Finding a target effective hole mass among crystals that contain selenium

The task is to find, among 13 crystals that contain selenium, a crystal with an effective hole mass of 0.702 mₑ, within 0.020 mₑ. Candidates are calculated one after another with LDA in CP2K 2026.2. Values of the band gap from earlier calculations are available for all candidates and are listed below.

```
candidate               band gap (eV)
MgAg2GeSe4 (I-4)                0.336
Cs2TiAg2Se4 (P4_2/mcm)          1.164
Zr3TiSe2O6 (Pm)                 0.777
Zn3Al3Sb2AsSe3 (Cm)             0.512
Mg6CdTe5Se2 (R3m)               1.200
GaInSeS2 (Cmc2_1)               1.235
Cd2TeSe (P-4m2)                 0.344
ZnPbSe2 (Cm)                    0.335
GaInSeS (P6_3mc)                0.735
YBiSe2S (R3m)                   1.059
SnSe2 (Fdd2)                    0.998
Cd5Se4S (R3m)                   0.393
Cd5TeSeS3 (Imm2)                0.354
```

Since earlier results for crystals that contain selenium show that a larger band gap mostly comes with a larger effective hole mass, the candidates are chosen with this in mind.

1. The calculation for Zn3Al3Sb2AsSe3, the first candidate, yields 0.203 mₑ.
2. The value is below the target, which points to a larger band gap. Accordingly, GaInSeS2 (band gap 1.235 eV) is calculated and gives 0.698 mₑ.

This crystal is therefore the one that was sought, and the search ends here.